The question was which of 13 crystals that contain oxygen had a band gap of 5.6 eV, within 0.2 eV. I calculated the band gap for one candidate at a time with HSE06 in VASP. The geometries came from an earlier relaxation with PBEsol. I already had the mean atomic mass for all candidates:

```
candidate     structure  mean atomic mass (u)
Si3GeN4O2            P1                    24
Na2TaNbO6        P4/mmm                    42
ZrHfTiSiO8         Imm2                    39
MgSc2ZrO6        P2_1/c                    30
AlGaO3              R32                    29
Cd2SO              P3m1                    68
La2LuYO6             Pm                    64
Mg3ZnHg2O6           C2                    53
La2YScBe4O10         P1                    34
Sr2TiPbO6         Fm-3m                    53
LiCu7O4            C2/m                    43
NaCuO2             C2/m                    30
SiGe2SnO8          P3m1                    35
```

Among crystals that contain oxygen, earlier results showed mean atomic mass and band gap mostly moving in opposite directions: a higher mean atomic mass usually meant a smaller band gap. This guided the choice.

First I calculated Mg3ZnHg2O6. Its band gap was 1.8 eV. The result fell short, so the next pick was AlGaO3, which has a lower mean atomic mass (29 u). That gave 5.9 eV. That was too high, so I took a crystal with a higher mean atomic mass next: MgSc2ZrO6, with a mean atomic mass of 30 u. It gave 5.5 eV. That was within the tolerance of the target, so this crystal was the one I was looking for.